Screening crystals that contain carbon for a target formation energy

Sequential PW91 calculations in VASP are used to identify, among 11 crystals that contain carbon, a crystal with a formation energy of −0.281 eV/atom within 0.070 eV/atom. Earlier calculations give the volume per atom of each candidate:

| candidate | structure | volume per atom (Å³) |
|---|---|---|
| Ge3Sn4C | P-43m | 26.25 |
| KAgMo2C2 | P-6m2 | 15.86 |
| VSnPbC | P3m1 | 21.36 |
| ScAgC2 | P4/nmm | 13.00 |
| NbSi3C4 | P3m1 | 11.41 |
| TaSnPbC | P3m1 | 22.35 |
| WMoSi2C4 | P3m1 | 11.80 |
| HfMoCO | P3m1 | 11.54 |
| HfC | rock salt | 12.58 |
| TiSnPbC | P3m1 | 21.74 |
| SiC | zinc blende | 10.51 |

The selection is guided by earlier results for crystals that contain carbon: in these, volume per atom and formation energy mostly increase together. For ScAgC2, the first candidate, the calculated formation energy is 0.132 eV/atom. This is above the target, so the next candidate has a smaller volume per atom: NbSi3C4, with a volume per atom of 11.41 Å³. It gives −0.135 eV/atom. A straight line through the last two results places the target at a volume per atom of about 10.54 Å³. The closest remaining candidate is SiC (10.51 Å³), which gives −0.281 eV/atom. With this result, the crystal matching the target of −0.281 eV/atom is found.